This search asks which pressure gives Zr3HfS8 (I-42m) a lattice parameter c of 12.90 Å, to within 0.01 Å. Each step is a PET-MAD-S 1.6 calculation in UPET. We can compute the crystal only at 0, 0.5, 1 and 1.5 GPa.

The first run, at 1 GPa, gives 12.93 Å. So far the result is too high, and physics points the way: pressure usually shortens the lattice parameters. The search therefore tries 1.5 GPa and obtains 12.90 Å. This result lies close enough to the target of 12.90 Å, and the search ends after two runs.